# Finding the strain along [0001] under uniaxial stress that gives ZnS (wurtzite) a desired volume per atom

The question here is at which strain along [0001] under uniaxial stress the volume per atom of ZnS (wurtzite) reaches 19.06 Å³, within 0.01 Å³. Calculations with PBEsol in VASP are used to answer it. Calculations are available only at the following settings: -3, -2, -1 and 0 %.

Starting at 0 %, the result is 19.25 Å³. The value so far is too high. Since stretching a crystal usually gives it more volume, the next setting to try is −1 %, which gives 19.15 Å³. A linear estimate from the last two points puts the target near −1.9 %, so we run at −2 %, the closest setting, and obtain 19.06 Å³. This is close enough to 19.06 Å³ to end the search, which took three runs in total.